This search targets a mean nearest-neighbour distance of 2.6973 Å, within 0.0008 Å, for AgW3 (Cmmm), varying the pressure. All runs use PBEsol in SIESTA 5.4.2. Runs can be performed at 0, 1.5, 3 and 4.5 GPa, and at no other setting.

At 0 GPa, the first run yields 2.7125 Å. It is known that pressure usually brings the atoms closer together. As the value was too high, the search moved to 3 GPa, and the result was 2.7024 Å. Linear estimation from the last two runs places the target near 4.5 GPa. The closest available setting, 4.5 GPa, gives 2.6975 Å. The deviation from the target is within the tolerance. The search therefore ends.